# The longitudinal speed of sound of crystals of space group R-3m that contain nitrogen and a search for a chosen value

Here we search 15 crystals of space group R-3m that contain nitrogen for one whose longitudinal speed of sound comes to 9.20 km/s within 0.20 km/s. Calculations with PET-OMat-S in UPET 0.3.1 are run for one candidate at a time.

The mean atomic mass is already known for every candidate and is listed in the table below.

```
candidate  mean atomic mass (u)
Y2ScInN4                  49.20
SiC5N8                    14.30
Y2ScAlN4                  38.22
Sc5Ga2N7                  33.02
GdInN2                    75.02
Zr2Hf3N5                  78.80
YAl4N5                    26.69
Y2ScGaN4                  43.56
In2SeN                    80.65
InBiN2                    87.95
TiNb3N4                   47.83
YSc4N5                    33.88
Ga4InN5                   46.37
Y2Sc2InN5                 45.26
Sc2AlInN4                 35.97
```

To choose among the candidates, we relied on a trend seen in earlier results for crystals of space group R-3m that contain nitrogen: a higher mean atomic mass mostly goes with a lower longitudinal speed of sound.

We begin the search with GdInN2 and obtain a longitudinal speed of sound of 5.06 km/s.

We need to bring the value up, so the next crystal should have a lower mean atomic mass. We pick YAl4N5 (26.69 u) and get 9.28 km/s.

That matches the target of 9.20 km/s, and so this crystal is the one sought. The search took two runs in total.